Calculations at the PET-OMAD-S level in UPET were used to locate the strain along [100] under uniaxial stress at which CuInS2 (P-4m2) attains a volume per atom of 20.64 Å³, to within 0.01 Å³. Runs can be carried out only at -2, -1, 0, +1 and +2 %, with no intermediate settings.

A first calculation at 0 % gives a value of 20.77 Å³. It is known that stretching a crystal usually gives it more volume. As the value reached so far is too high, the search moves to the side this points to, where −1 % gives 20.70 Å³. According to a linear estimate from the last two runs, the target is reached at about −1.9 %. At −2 %, the closest available setting, we find 20.64 Å³. This agrees with the target of 20.64 Å³ within the tolerance, and the search therefore ends here.